You wanted to know at which strain along [100] under uniaxial stress Ti2AlCu (Cmmm) has a Fermi velocity of 2.938 ×10⁵ m/s, to within 0.010 ×10⁵ m/s. I ran PBEsol in GPAW at several settings to find out. Keep in mind that the calculations can only be done at 0, +1.2, +2.4 and +3.6 %.

Starting at 0 %, the calculation gave 3.003 ×10⁵ m/s.

After the first result came back too high at an end of the range, the search could only go one way. +2.4 % was next in line and returned 2.867 ×10⁵ m/s.

The last two runs, joined by a straight line, point to roughly +1.1 %. I used +1.2 %, the closest available, and it gave 2.937 ×10⁵ m/s.

That was close enough, so the search ended after three runs.